This section looks for a bulk modulus of 148 GPa among 10 crystals of four elements, with a tolerance of 4 GPa. Calculations use SevenNet-l3i5 in SevenNet and are done one by one. Earlier calculations give the volume per atom for each candidate. These values are listed below.

\begin{tabular}{lrr}
\hline
candidate & structure & volume per atom (Å³) \\
\hline
TiSi2SnO8 & I-4m2 & 10.457 \\
NaLi2Rh3O6 & C2/m & 10.403 \\
Ti2WMoSi4 & Pmm2 & 14.919 \\
SrBiSbO6 & P312 & 15.951 \\
KGdRu2O6 & P4/mmm & 12.367 \\
Sc2SnPbO6 & R-3 & 14.567 \\
AlFe4GeO8 & F-43m & 10.828 \\
EuPd2AsP & P4mm & 18.713 \\
MgCd2Hg3S6 & P3m1 & 26.146 \\
CsZr2BiO6 & P4/mmm & 15.019 \\
\hline
\end{tabular}

Earlier data on crystals of four elements show a trend. A larger volume per atom mostly comes with a lower bulk modulus.

1. We start with Ti2WMoSi4, which gives 168 GPa.
2. This is too high. A crystal with a larger volume per atom is next: SrBiSbO6, with 15.951 Å³. It gives 78 GPa.
3. Drawing a straight line through the last two results gives a volume per atom near 15.148 Å³. Next is CsZr2BiO6, with 15.019 Å³. It gives 145 GPa.

This is the crystal sought. The search ends after three runs.